The question is at which strain along [100] under uniaxial stress the band gap of Cu2SiS3 (Cmc2_1) reaches 1.225 eV, within 0.004 eV. I answered it with PBEsol calculations in the unnamed code. Only -2, -1, 0, +1 and +2 % are available as settings for the runs.

At 0 %, the first calculation gives 1.206 eV. This falls short of the target. A second run at −1 % is needed to see which way to move, and it gives 1.180 eV. The straight line through the two most recent points crosses the target at about +0.7 %. Running at +1 %, the nearest option, gives 1.225 eV. That result is within the tolerance of the target, which ends the search.